# Tuning the mean nearest-neighbour distance of LaAlO3 (cubic perovskite) by strain along [111] under uniaxial stress

At which strain along [111] under uniaxial stress does LaAlO3 (cubic perovskite) have a mean nearest-neighbour distance of 2.009 Å? Tolerance 0.001 Å. Runs use LDA in VASP 6.6.1. We can compute at -4.5, -3, -1.5 and 0 % and at no other settings.

Initial setting 0 %. Got 2.027 Å. −3 % is next, because stretching a crystal usually moves its atoms apart and the value so far is too high. It gives 2.009 Å. Close enough to 2.009 Å. Search done after two runs.